### Matching a target elastic constant C12 within a set of crystals of space group F-43m

Goal: an elastic constant C12 of 176.51 GPa, within 7.00 GPa. Candidates: 11 crystals of space group F-43m. Method: PBE in GPAW, one candidate per run.

We already know the volume per atom of every candidate from earlier calculations. Here they are.

| candidate | volume per atom (Å³) |
|---|---|
| LaMgAlAu | 23.269 |
| Li2InTl | 21.358 |
| TiNiWMo | 14.740 |
| Na2InTl | 26.751 |
| CsKSnCl6 | 31.908 |
| K2InTl | 33.962 |
| MnGaFePt | 13.425 |
| CsRbGeF6 | 20.225 |
| LiMgHgPd | 17.364 |
| CsRbSiF6 | 19.419 |
| SnSiO4 | 22.873 |

Earlier results for crystals of space group F-43m show that a larger volume per atom mostly goes with a lower elastic constant C12. This guides the choice.

The first candidate is LiMgHgPd. Its elastic constant C12 comes out at 69.62 GPa. Below the target. Next candidate: MnGaFePt, with a smaller volume per atom of 13.425 Å³. Result: 177.04 GPa. This is the crystal we wanted. It took two runs.